Which of these 10 films that contain nickel has a surface energy of 2.19 J/m², to within 0.04 J/m²? We find out by calculating candidates one after another with AM05 in SIESTA 5.4.2. Earlier calculations give the following mean nearest-neighbour distance for each candidate.

| candidate | crystal structure | film | mean nearest-neighbour distance (Å) |
|---|---|---|---|
| FeNi(110) | P4/mmm | 3.5 Å | 2.39 |
| NiCu2Sn(010) | P2_1/m | 8.6 Å | 2.54 |
| NiRu(101) | P4/mmm | 10.5 Å | 2.50 |
| MnCoNiPd(110) | Pmm2 | 6.5 Å | 2.43 |
| InNi2Sb(100) | Pmn2_1 | 5.7 Å | 2.55 |
| NiCu3(111) | Cu3Au type | 6.1 Å | 2.47 |
| NiSi(010) | Pmmn | 4.9 Å | 2.31 |
| LaNi2Ge2(100) | I4/mmm | 8.3 Å | 2.46 |
| Y2AlNi2(100) | Immm | 8.3 Å | 2.56 |
| Al3Ni2(10-11) | R-3m | 9.5 Å | 2.40 |

Earlier work on films that contain nickel gives a useful rule of thumb: larger mean nearest-neighbour distance, mostly lower surface energy. That is what steers the next pick.

The first candidate is MnCoNiPd(110), and its surface energy comes out at 2.14 J/m². Below target, so on to Al3Ni2(10-11), where the mean nearest-neighbour distance is smaller (2.40 Å). It gives 1.77 J/m². That went the wrong way. Al3Ni2(10-11) does not follow the rule of thumb, which tells us mean nearest-neighbour distance is not all that counts. On with the search. Since the value is too low, we try NiSi(010), which has a smaller mean nearest-neighbour distance of 2.31 Å. Result: 2.19 J/m². This is the crystal we were looking for, so the search stops after three runs.